The biaxial strain in the (001) plane needed for a chosen volume per atom in MnGa2FeF10 (C2/m)

The question is at which biaxial strain in the (001) plane the volume per atom of MnGa2FeF10 (C2/m) reaches 13.485 Å³, within 0.040 Å³. We answer it with MACE-MPA-0 calculations in MACE 0.3.16. The available runs are at -3, -1.5, 0, +1.5 and +3 % only.

Starting from 0 %, we obtain 13.611 Å³. So far the result is too high. The physics helps here: stretching a crystal usually gives it more volume. Following that, we run −1.5 % and obtain 13.413 Å³. So the search ends without a match. −1.5 % and 0 % are adjacent settings that bracket 13.485 Å³, but neither is close enough. Of the two, −1.5 % is closer, giving 13.413 Å³. A linear estimate puts the crossing at about −1.0 %.